Calculations with mBJ in VASP 6.6.1 are made one candidate at a time to find which of 13 crystals that contain silver has a minimum direct gap of 1.982 eV, within 0.080 eV. The calculations used structures previously relaxed with r2SCAN. Each candidate is listed below with its mean atomic mass, which is already known.

| candidate | mean atomic mass (u) |
|---|---|
| AgAu3Bi4O8 (Imm2) | 103.92 |
| InAgI2 (I4/mcm) | 119.12 |
| BeAg2SnS4 (I-4) | 58.96 |
| Ag6AsPS6 (R3) | 67.53 |
| InAgTeS (I2_12_12_1) | 95.59 |
| Mg2GaAgSe4 (I-42m) | 67.76 |
| GaAgTe2 (I-42d) | 108.20 |
| CdAg2SnSe4 (I-42m) | 95.34 |
| Ag5Cl4F (I4/mmm) | 70.01 |
| Zn2AlAgSe4 (I-42m) | 72.69 |
| AlGa2Ag3O6 (C2/m) | 48.84 |
| In2CuAgTe2Se2 (C2) | 101.77 |
| MgAg2SnTe3S (Cc) | 96.70 |

The choice of candidates follows a trend seen in earlier results for crystals that contain silver, where a higher mean atomic mass mostly goes with a smaller minimum direct gap.

The first candidate is CdAg2SnSe4, with a calculated minimum direct gap of 0.715 eV.

This is below the target, so the next candidate has a lower mean atomic mass: BeAg2SnS4, with a mean atomic mass of 58.96 u. It gives 1.821 eV.

Drawing a straight line through the two latest results gives a mean atomic mass of roughly 53.66 u. Among the candidates left, AlGa2Ag3O6 (48.84 u) is closest and gives 2.044 eV.

The search ends here, since this crystal meets the target within the tolerance.